Selecting from crystals that contain fluorine by their minimum direct gaps

Which of 11 crystals that contain fluorine has a minimum direct gap of 3.30 eV, within 0.20 eV? To answer this, PBEsol calculations are run in Quantum ESPRESSO on one candidate after another. The formation energy of each candidate, known from earlier calculations, is listed in the table below.

```
candidate      structure  formation energy (eV/atom)
K2PtF6             P-3m1                      -2.161
TiNF        half-Heusler                      -1.936
Cs2ClF              R-3m                      -2.327
BaAlPO3F2          P-62c                      -2.493
MgCdH3F             Amm2                      -0.717
AlH2F             P4/mmm                      -1.171
SrZnAsF           P4/nmm                      -1.907
BaAlGaO3F2         P-62c                      -2.923
CsTlSnF6            P3m1                      -2.501
Na3Cl2F           I4/mmm                      -2.057
SrLiAlF6            P312                      -3.596
```

Earlier results suggest a useful rule for crystals that contain fluorine: where the formation energy is higher, the minimum direct gap is mostly smaller. The search followed this rule in choosing candidates. The first calculation is made for Na3Cl2F and gives 4.86 eV. As this is above the target, the next candidate is AlH2F, whose formation energy of -1.171 eV/atom is higher. Its calculation yields 3.80 eV. A straight line through the last two results puts the target at a formation energy of about -0.753 eV/atom. Of the remaining candidates, MgCdH3F comes nearest, with -0.717 eV/atom, and it gives 2.19 eV. At this point the search comes to an end without a match. Taken together, the results so far and the rule that guided the search place the wanted crystal at a formation energy between -1.171 eV/atom and -0.717 eV/atom, yet none of the candidates not yet tried falls in that interval. The closest result was that of AlH2F, at 3.80 eV.